The question considered here is at which biaxial strain in the (001) plane the band gap of SnPb3Te4 (P4/mmm) reaches 0.78 eV, to within 0.01 eV. It is answered by calculations with HSE06@PBE in GPAW. Structural relaxation preceded these calculations and was carried out with PBE. The available settings are restricted to -2.4, -1.2, 0, +1.2 and +2.4 %, and no intermediate values can be computed.

A first calculation at 0 % yields 0.68 eV. This is too low. Since a single run does not show in which direction to proceed, a second run is made at +1.2 %. It gives 0.74 eV. A straight line through the last two runs reaches the target at about +2.0 %. The nearest available setting is +2.4 %, which gives 0.78 eV. It agrees with the target of 0.78 eV within the tolerance, which concludes the search.